Matching a target substitution energy within a set of sulfur-doped crystals that contain phosphorus

Goal: a substitution energy of 1.26 eV, within 0.10 eV. Candidates: 9 sulfur-doped crystals that contain phosphorus. Method: r2SCAN in VASP, one candidate per run.

Each candidate's distance to the site's neighbours has been calculated before. The values are listed below.

```
candidate,crystal structure,defect,mean distance to neighbours (Å)
YAlAsP,Pmm2,"S-doped, cell of 32 atoms",2.609
In4SbP3,P-43m,"S-doped, cell of 32 atoms",2.678
ZrOsP,P-62m,"S-doped, cell of 27 atoms",2.585
SrCuP,P6_3/mmc,"S-doped, cell of 24 atoms",2.494
NiWP,P-62m,"S-doped, cell of 27 atoms",2.234
Y2PCl3,P4/mmm,"S-doped, cell of 24 atoms",2.815
InPd5P,P4/mmm,"S-doped, cell of 28 atoms",2.453
Al3InSb2AsP,Pmm2,"S-doped, cell of 32 atoms",2.525
B6AsP5,Cm,"S-doped, cell of 24 atoms",2.011
```

Earlier results for sulfur-doped crystals that contain phosphorus give a useful rule. A larger distance to the site's neighbours mostly comes with a lower substitution energy. So the distance to the site's neighbours guides the choice.

We calculate S-doped NiWP first. It gives 1.88 eV.

This is too high. So the next crystal should have a larger distance to the site's neighbours. We take S-doped InPd5P, with distance to the site's neighbours 2.453 Å. It gives 1.24 eV.

That matches the target. The search stops here.